Choosing the biaxial strain in the (100) plane that gives PtS (P4_2/mmc) a target mean nearest-neighbour distance

Here is a search problem. For PtS (P4_2/mmc), at which biaxial strain in the (100) plane does the mean nearest-neighbour distance come to 2.3164 Å within 0.0006 Å? The runs use PBEsol in SIESTA. Only the settings 0, +0.5, +1 and +1.5 % are open to us, so we work with these.

Our first try is at 0 %, and it comes out at 2.3124 Å. The value so far is too low. Since stretching a crystal usually moves its atoms apart, the next setting should be +1 %. It gives 2.3205 Å. The last two runs define a straight line that meets the target at around +0.49 %. At +0.5 %, the closest setting, we get 2.3166 Å. That is close enough to the target of 2.3164 Å, and we can stop.